At which shear strain between [001] and [100] does the maximum zone-centre phonon frequency without LO shift of NiMo (Pmma) come to 274.26 cm⁻¹, within 1.00 cm⁻¹? We run r2SCAN calculations in the unnamed code to find out. We restrict the search to 0, +2.25, +4.5 and +6.75 %, since the setup allows runs at these settings only.

The first run, at +2.25 %, gives 258.08 cm⁻¹. We are below the target, but one result cannot show the direction. A second run at +6.75 % gives 274.83 cm⁻¹. The result matches 274.26 cm⁻¹ within the tolerance, and the search stops after two runs. We interpolate between the runs and find that 274.26 cm⁻¹ exactly corresponds to about +6.60 %.